### The reflectance at 589 nm of InTe (I4/mcm) as a function of strain along [001] under uniaxial stress

Using r2SCAN in VASP 6.6.1, we look for the strain along [001] under uniaxial stress at which InTe (I4/mcm) reaches a reflectance at 589 nm of 41.7 %, allowing a deviation of 0.1 %. It is worth keeping in mind that the runs are limited to a fixed set of settings, namely 0, +0.8, +1.6 and +2.4 %.

A first calculation at 0 % yields 42.8 %. Since the first run, made at the end of the range, gave a value that was too high, every setting that could lower it lies on the same side. We take +1.6 % next and find 41.7 %. This agrees with the target within the tolerance, which concludes the search.